Screening point defects in crystals that contain germanium by gap between filled and empty levels

Which of 8 point defects in crystals that contain germanium has a gap between filled and empty levels of 2.62 eV, within 0.20 eV? We calculate the gap between filled and empty levels for one candidate at a time, with HSE06 in the unnamed plane-wave code.

The table below shows the distance to the site's neighbours for each candidate, taken from earlier calculations.

```
candidate  crystal structure                      defect  mean distance to neighbours (Å)
Cu2GeTeS2               Imm2   P-doped, cell of 30 atoms                           2.2644
CdGeAs2                I-42d  Zn-doped, cell of 40 atoms                           2.5156
Na2Ge3P3                C2/m  Ba-doped, cell of 32 atoms                           3.4747
In2Ge2O7                C2/m  Si-doped, cell of 33 atoms                           1.6355
SiGe4SnN8                I-4  In-doped, cell of 28 atoms                           2.0974
ZnCu2GeS4             Pmn2_1                      25% Ga                           2.3100
Mg2GeO4               spinel   S-doped, cell of 56 atoms                           2.0972
GeS2                    Fdd2  Se-doped, cell of 36 atoms                           2.3532
```

The choice follows a trend from earlier results for point defects in crystals that contain germanium: a larger distance to the site's neighbours mostly comes with a smaller gap between filled and empty levels.

First we calculate In-doped SiGe4SnN8. We get 1.32 eV. The result lies below the target. The next candidate needs a smaller distance to the site's neighbours. We take Si-doped In2Ge2O7 (1.6355 Å) and get 4.02 eV. This is too high. So we pick a crystal with a larger distance to the site's neighbours: S-doped Mg2GeO4, with 2.0972 Å. It gives 3.85 eV. We stop the search after three runs. The results and the rule behind the search say that the wanted crystal should have a distance to the site's neighbours between 2.0972 Å and 2.0974 Å. None of the untried candidates lies there. Among the crystals tried, S-doped Mg2GeO4 comes closest, at 3.85 eV.